# Finding the share of Zn replaced by Mg that gives Zn3CdTe4 (Pm) a prescribed volume per atom

The volume per atom of Zn3CdTe4 (Pm) is to be brought to 32.123 Å³, with a tolerance of 0.200 Å³, by varying the share of Zn replaced by Mg. All values are obtained from PBEsol calculations in the unnamed plane-wave code. Only a limited set of settings is available for the calculations, namely 0, 33.3, 66.7 and 100 %.

A starting value of 30.753 Å³ is obtained at 33.3 %.

This is too low, and from a single run the direction of the next step cannot be known. A second run is therefore made at 0 %, giving 29.387 Å³.

From a linear estimate based on the last two results, the target should be reached near 67 %. The run is therefore made at 66.7 %, the closest setting available, and 32.162 Å³ is obtained.

This value is accepted, as it lies within the tolerance of the target.